## Finding the biaxial strain in the (001) plane that gives Mg2Cd2TeSe3 (Cm) a chosen volume per atom

We want the biaxial strain in the (001) plane at which Mg2Cd2TeSe3 (Cm) has a volume per atom of 30.19 Å³. A deviation of up to 0.04 Å³ is acceptable. The calculations use PBE in VASP. Only the settings -1.2, 0, +1.2 and +2.4 % are open to us.

First run: at 0 %, the result is 29.94 Å³.

At this point the value is too low. A known fact helps here: stretching a crystal usually gives it more volume. It points the search toward +1.2 %. The value for +1.2 % is 30.21 Å³. That result is close enough to the target of 30.19 Å³. The search stops here.